This section searches for the share of P replaced by N that brings the lattice parameter b of Ga5AsP4 (Cm) to 3.847 Å, within 0.020 Å. All runs use PBE in VASP 6.6.1. Our runs are limited to the settings 0, 25, 50, 75 and 100 %.

At 50 %, our first run yields 3.657 Å.

We are below the target but cannot yet tell which way to go, so we run at 75 % as well. This gives 3.515 Å.

A straight line through the last two runs reaches the target at about 17 %. The nearest available setting is 25 %, which gives 3.803 Å.

We keep the direction of the last step and go further, to 0 %, where we get 3.926 Å.

Settings 0 % and 25 % sit next to each other, and their results enclose 3.847 Å. Neither one is close enough, so the search ends without a match. The nearest result comes from 25 % (3.803 Å). Interpolating linearly between them gives about 16 %.

The following table summarises each run of this search in the order it takes place.

```json
[
  {"share replaced (%)": 50, "b (Å)": 3.657},
  {"share replaced (%)": 75, "b (Å)": 3.515},
  {"share replaced (%)": 25, "b (Å)": 3.803},
  {"share replaced (%)": 0, "b (Å)": 3.926}
]
```